Screening crystals of four elements for a chosen formation energy

Calculations with PBEsol in the unnamed code, one candidate at a time, are to find which of 10 crystals of four elements has a formation energy of -0.368 eV/atom within 0.070 eV/atom.

The mean atomic mass of each candidate is already known and is listed below.

```
candidate	structure	mean atomic mass (u)
Mg2ZnSe2S	Cmc2_1	50.7
ZrSn2Pb3O9	Pmm2	72.9
HfTaVN3	P-6	75.4
Ga4SbAsP2	I-42m	67.2
FePdSnPb3	C2	150.4
WMoGeC	P3m1	91.1
VAlAsN	P3m1	41.7
AlCoCuRu	P4mm	62.6
Ag3AuBi3Sb	Pmm2	158.7
SrCaZr2O6	I-42m	40.6
```

For crystals of four elements, earlier results show that a higher mean atomic mass mostly goes with a higher formation energy, and this guides the choice.

The calculation for SrCaZr2O6, taken first, yields -3.342 eV/atom. Since the result is too low, FePdSnPb3 is taken next, with its higher mean atomic mass of 150.4 u. It gives 0.015 eV/atom. Since the result is too high, WMoGeC is taken next, with its lower mean atomic mass of 91.1 u. It gives -0.002 eV/atom. Too high. Moving to a lower mean atomic mass, the next candidate is HfTaVN3 (75.4 u), which gives -1.267 eV/atom. The search ends here. Its guiding rule and the values found so far require a mean atomic mass between 75.4 u and 91.1 u, a range that none of the untried candidates occupies. The closest value, -0.002 eV/atom, was found for WMoGeC.